For GaAlP2 (P3m1), the share of P replaced by Sb is sought that yields a lattice parameter c of 6.31 Å, with a tolerance of 0.04 Å. Answers are obtained from PBEsol calculations carried out with VASP. The set of settings at which runs were possible comprises 0, 25, 50, 75 and 100 % and no others.

An initial calculation at 25 % yields 6.57 Å. The first value is above the target, and a single point cannot show the trend. A run at 50 % therefore follows, giving 6.78 Å. Since the previous step led away from the target, the next calculation is placed on the other side, at 0 %, yielding 6.33 Å. With this result inside the tolerance, the search is complete after three runs in total.